The volume per atom of GaAlAs2 (P-4m2) was calculated with GPAW at the PBEsol level for several values of the biaxial strain in the (001) plane, until a value of 23.360 Å³ was reached within 0.040 Å³. Runs can be performed only at the settings -1.6, -0.8, 0, +0.8 and +1.6 %, and no intermediate values are accessible.

The first calculation, performed at 0 %, yielded 22.997 Å³. The value obtained so far was too low. Since stretching a crystal usually gives it more volume, the search moved to +0.8 %, which gave 23.182 Å³. The target is reached at about +1.57 % according to a straight line through the last two results. At +1.6 %, the closest available setting, 23.360 Å³ was found. Agreement within the tolerance was thereby reached after three runs, and the search was ended.

All runs described above are listed in the following table in the order in which they were performed.

```
strain (%),volume per atom (Å³)
0,22.997
0.8,23.182
1.6,23.360
```